Among 12 crystals that contain antimony, one with a maximum zone-centre phonon frequency without LO shift of 176.63 cm⁻¹, within 7.00 cm⁻¹, was to be found. Candidates were calculated one at a time with r2SCAN+D3(BJ) in VASP 6.6.1.

For each candidate the bulk modulus was known beforehand from earlier calculations, as shown in the following table.

```
candidate     structure  bulk modulus (GPa)
BiSbTe3             R3m                30.7
AlGaIn2Sb4         P3m1                49.6
GaSb        zinc blende                54.5
AlSb        zinc blende                57.8
AlGaIn2Sb4         Pmm2                51.3
Sb2Te3             R-3m                30.1
GaInSb2            P3m1                48.7
SbAsTeSe2          P2/m                33.7
In3SbAsP           Imm2                57.7
Al3GaSb2P2        P-4m2                73.1
Ga3SbAsP           Imm2                71.0
InSb        zinc blende                45.5
```

For crystals that contain antimony, a higher bulk modulus has been found in earlier results to go mostly with a higher maximum zone-centre phonon frequency without LO shift. The choice was guided by this.

1. The search was started with In3SbAsP, which gave 293.93 cm⁻¹.
2. Too high a result was obtained, and the next candidate, SbAsTeSe2, was picked for its lower bulk modulus of 33.7 GPa. Its result is 213.37 cm⁻¹.
3. The result exceeded the target, and Sb2Te3, whose bulk modulus was 30.1 GPa, was chosen for its lower bulk modulus. It gave 174.60 cm⁻¹.

This lies within the tolerance, and the search was stopped after three runs, with this crystal as the result.